### Selection by formation energy among crystals that contain silicon

The search concerns which of 16 crystals that contain silicon has a formation energy of −0.7868 eV/atom to within 0.1000 eV/atom. Candidates are evaluated one by one using MACE-MPA-0 in MACE 0.3.16.

Below, the candidates are given with the mean nearest-neighbour distance known from earlier calculations.

```
candidate          mean nearest-neighbour distance (Å)
WSiGe (Ibam)                                    2.6189
Mg4SiSnO8 (F-43m)                               1.8909
Si2SnCO8 (C2)                                   1.5668
BaGaNi2Si (I4mm)                                2.5405
ZrCrSiN3 (P3m1)                                 2.0197
Pt3RuSi3Ge (R3)                                 2.5104
ZrSiPb2O6 (Amm2)                                1.9246
HfSiC2 (R3m)                                    1.9835
NiSi (Pnma)                                     2.2831
TaSiN2 (P3m1)                                   1.8545
CoPd5SiGe2 (Pm)                                 2.4555
Co2Pt2SiGe3 (Pm)                                2.3984
TiRuSi2 (Pmn2_1)                                2.4663
Si5Ge5Pb2 (P3m1)                                2.4664
Zn2SiGeSb4 (Pc)                                 2.6272
Ru2SiGe (Pmc2_1)                                2.4769
```

Earlier results for crystals that contain silicon show that a larger mean nearest-neighbour distance mostly goes with a higher formation energy, and this trend is used to guide the choice of candidates.

The search begins with Si2SnCO8, for which a formation energy of −2.0408 eV/atom is calculated.

As the result is too low, ZrCrSiN3 is calculated next, its mean nearest-neighbour distance of 2.0197 Å being larger. It yields −0.6978 eV/atom.

With this value, the target of −0.7868 eV/atom is reached, and this crystal was taken as the answer after two runs.